Finding the biaxial strain in the (0001) plane that gives TiSiC2 (P6_3mc) the right minimum optical phonon frequency

Calculations with PBEsol in VASP 6.6.1 are used to track down the biaxial strain in the (0001) plane at which the minimum optical phonon frequency of TiSiC2 (P6_3mc) comes to 57.13 cm⁻¹, allowing a margin of 2.00 cm⁻¹. Because runs can only be performed at -1.5, 0, +1.5 and +3 %, the question comes down to choosing among these settings.

To begin with, a run at 0 % gives 75.71 cm⁻¹.

Too high, then. With just one result there is no telling which way to turn, so the search tries -1.5 % next and obtains 58.08 cm⁻¹. That is within the tolerance, so the search ends there, after two runs.